To find the biaxial strain in the (001) plane giving Si3GeSn2N8 (Pm) a mean nearest-neighbour distance of 1.7890 Å (tolerance 0.0006 Å), a series of PBEsol calculations was carried out in VASP 6.6.1. Results can only be obtained for -3, -2, -1 and 0 %.

Starting at 0 %, the result is 1.7902 Å. At this stage the result is too high. It is known that stretching a crystal usually moves its atoms apart, so the search moved to -2 %, which gave 1.7843 Å.

Since the target falls between the values at -2 % and 0 %, -1 % is tried next. It gives 1.7873 Å. The search stops here with no setting inside the tolerance. Between the neighbouring settings -1 % and 0 % the result passes 1.7890 Å, and a straight line through the two results reaches it at roughly -0.4 %. The closest actual result is that of 0 %, 1.7902 Å.

The table below gives every run, in chronological order.

<table>
<tr><th>strain (%)</th><th>mean nearest-neighbour distance (Å)</th></tr>
<tr><td>0</td><td>1.7902</td></tr>
<tr><td>-2</td><td>1.7843</td></tr>
<tr><td>-1</td><td>1.7873</td></tr>
</table>